# TaV2SbO10 (P4): locating the biaxial strain in the (001) plane that yields a chosen volume per atom

The aim is to find the biaxial strain in the (001) plane that brings the volume per atom of TaV2SbO10 (P4) to 12.58 Å³, within a tolerance of 0.04 Å³. The calculations are carried out with PET-OMat-S+D3(BJ) in UPET 0.3.1. Only the settings -1.6, -0.8, 0, +0.8 and +1.6 % were available for the calculations.

The first run, at 0 %, gave 12.98 Å³.

The present result is too high, and because stretching a crystal usually gives it more volume, the appropriate side of the range is clear. The next run, at -0.8 %, returned 12.79 Å³.

According to a linear estimate based on the last two runs, the target lies at about -1.68 %. The nearest possible setting is -1.6 %, and it gave 12.60 Å³.

The target is thus met within the tolerance, and the search concludes.